Tuning the mean nearest-neighbour distance of GaAlN2 (R3m) by biaxial strain in the (0001) plane

At what biaxial strain in the (0001) plane is the mean nearest-neighbour distance of GaAlN2 (R3m) equal to 1.9003 Å, within 0.0010 Å? PBEsol calculations in Quantum ESPRESSO give the answer. The available settings are -1.6, -0.8, 0, +0.8 and +1.6 %, and no others can be run.

A run at 0 % yields 1.9060 Å. So far the result is too high. Because stretching a crystal usually moves its atoms apart, the search moves to -1.6 %, which gives 1.8939 Å. A straight line through the two latest runs points to about -0.75 %. The run at -0.8 %, closest to it, gives 1.9000 Å. That result is close enough to 1.9003 Å. The search stops after three runs.

The table gives every run from this text in the order it was made.

| strain (%) | mean nearest-neighbour distance (Å) |
|---|---|
| 0 | 1.9060 |
| -1.6 | 1.8939 |
| -0.8 | 1.9000 |